**Tuning the density of LaAlO3 (cubic perovskite) by biaxial strain in the (001) plane**

At which biaxial strain in the (001) plane does the density of LaAlO3 (cubic perovskite) reach 6.486 g/cm³, within 0.007 g/cm³? We answer this with PBEsol calculations in SIESTA. Only the settings -0.5, 0, +0.5 and +1 % are available for runs.

We start at 0 % and obtain 6.573 g/cm³.

So far the result is too high. We know that stretching a crystal usually lowers its density. This points to +1 % as the next setting, which gives 6.484 g/cm³.

The value is close enough to the target, so the search ends after two runs.